**Finding the share of Ni replaced by Au that gives Fe3Ni5 (P2/m) a chosen net spin moment per atom**

This search looks for the share of Ni replaced by Au that gives Fe3Ni5 (P2/m) a net spin moment per atom of 1.13 μB. The tolerance is 0.02 μB. Each run uses LDA in VASP 6.6.1. The search is limited to 0, 40, 60, 80 and 100 %. Runs cannot be made at any other setting.

At 40 %, the first calculation gives 1.18 μB. The value is above the target. One run does not show which way to go. So a second run is made at 0 %, giving 1.25 μB. A linear estimate from the last two runs points to about 69 %. The closest setting that can be used is 60 %. The result there is 1.10 μB. 40 % and 60 % are neighbouring settings. The target of 1.13 μB lies between their results. Neither result is within the tolerance. The closest is 60 %, at 1.10 μB. A straight line between the two results reaches the target at about 53 %.